# Finding the biaxial strain in the (0001) plane that gives Li2Zn2AsP (R3m) the wanted volume per atom

The aim here is to find the biaxial strain in the (0001) plane at which Li2Zn2AsP (R3m) has a volume per atom of 17.171 Å³, within 0.030 Å³. The calculations use CHGNet 0.3.0 in the chgnet package. We only have calculations at 0, +1.2, +2.4 and +3.6 %, so those are the settings to choose from.

The first run, at 0 %, gives 16.836 Å³. The value so far is too low. Since stretching a crystal usually gives it more volume, the next setting to try is +2.4 %, which gives 17.152 Å³. That result is within the tolerance, which ends the search.